This section searches 11 crystals of space group C222_1 for a band gap of 0.5 eV ± 0.1 eV. Calculations use r2SCAN in GPAW, one candidate at a time. For each candidate, the formation energy from earlier calculations is listed below.

| candidate | formation energy (eV/atom) |
|---|---|
| AlIn2B2Sb5 | 0.1733 |
| SnSiO4 | −2.1837 |
| K4ZnSb2 | −0.5682 |
| K4ZnBi2 | −0.4909 |
| K4ZnP2 | −0.5204 |
| AlGa2In2Sb5 | −0.2364 |
| AlPO4 | −2.7793 |
| TiVW2N2 | −0.7035 |
| K4ZnAs2 | −0.5823 |
| Ga2AgAsSeS | −0.5174 |
| Zn2CdTe3 | −0.5631 |

Trend used for selection, valid for crystals of space group C222_1: a higher formation energy usually goes with a smaller band gap, according to earlier results.

First calculated: K4ZnBi2, with a band gap of 0.9 eV.

The result exceeds the target. The next choice, AlGa2In2Sb5, has a higher formation energy of −0.2364 eV/atom and gives 0.4 eV.

This crystal fits the search, which ends after two runs.